**Which of the crystals of space group P3m1 has the mean nearest-neighbour distance we want**

Which of 11 crystals of space group P3m1 has a mean nearest-neighbour distance of 2.22 Å, within 0.03 Å? To find out, we run LDA calculations in SIESTA, one candidate per run. Already known for each candidate is its mean atomic mass, shown below.

```
candidate   mean atomic mass (u)
AlB2Sb2As                   61.2
AlInP2                      50.9
Ca4As2S                     48.9
CdPbS2                      95.9
Zn2CdSe2S                   72.2
TaBiI                      172.3
Ca2SbI                      82.2
Cd4Hg2SeS5                  90.8
ZrWTeS3                     83.1
Cd3SeS2                     80.1
MgSnN2                      42.8
```

Going by earlier results for crystals of space group P3m1, those whose mean atomic mass is higher mostly have a mean nearest-neighbour distance that is larger. That steers the next pick.

First up is MgSnN2, at 2.05 Å. This undershoots. The search turns to AlB2Sb2As, whose mean atomic mass is higher at 61.2 u. The result is 2.23 Å. So the search is over, since this crystal is the one being looked for.